Sought: the biaxial strain in the (110) plane at which the mean nearest-neighbour distance of Mn3In2Re3C2 (P4mm) reaches 2.1474 Å, within 0.0006 Å. This is answered by calculations with SevenNet-l3i5 in SevenNet. Calculations are possible at -0.5, 0, +0.5 and +1 % and at no other setting.

First, 0 % is tried, giving 2.1431 Å. The value so far is too low. Since stretching a crystal usually moves its atoms apart, +0.5 % was run next. It gave 2.1471 Å. This result lies within the tolerance, so no further runs are needed. Total: two runs.